### Finding a crystal with a set density among crystals of space group P6/mmm

Which of 12 crystals of space group P6/mmm has a density of 3.291 g/cm³, within 0.300 g/cm³? The density is calculated with PBE in VASP, one candidate at a time.

Before starting, the mean atomic mass of each crystal is available, as follows.

| candidate | mean atomic mass (u) |
|---|---|
| Tl2Te2S | 139.2 |
| Ca2SnO3 | 41.1 |
| BiO4 | 54.6 |
| Sb3Se2 | 104.6 |
| NbGaSe3 | 79.9 |
| PrRh3H | 90.1 |
| Al3Si2F | 26.0 |
| La2Ir | 156.7 |
| Mn2RuSe4 | 75.3 |
| Mg3ZrN3 | 29.5 |
| MnF2 | 31.0 |
| NbPdSe4 | 85.9 |

For crystals of space group P6/mmm, a higher mean atomic mass has mostly gone with a higher density in earlier results. This guides the choice here.

Run 1: Ca2SnO3, with a density of 4.151 g/cm³. Going to a lower mean atomic mass because the value is too high: Al3Si2F, mean atomic mass 26.0 u, result 2.614 g/cm³. The last two results, joined by a straight line, meet the target at a mean atomic mass of about 32.7 u. Of the remaining crystals, MnF2 (31.0 u) is closest. It gives 4.622 g/cm³. Since the last result is too high, tried Mg3ZrN3 (a lower mean atomic mass, 29.5 u) and got 3.280 g/cm³. This crystal meets the target of 3.291 g/cm³. Search ended after four runs.